Ni2BrN (P3m1): adjusting the pressure to set the mean nearest-neighbour distance

The question is at which pressure the mean nearest-neighbour distance of Ni2BrN (P3m1) reaches 1.9561 Å, within 0.0030 Å. I answered it with PET-MAD-S 1.6 calculations in UPET 0.3.1. The set of possible settings is fixed: 0, 5, 10, 15 and 20 GPa.

I started at 0 GPa, which gives 1.9649 Å. So far the value is too high. The next setting follows from the fact that pressure usually brings the atoms closer together, which points to 5 GPa. Its result is 1.9494 Å. The search ends without a match. The results for 0 GPa and 5 GPa, which are adjacent settings, bracket 1.9561 Å, yet both miss the tolerance. Best is 5 GPa with 1.9494 Å, and interpolating linearly gives about 2.8 GPa.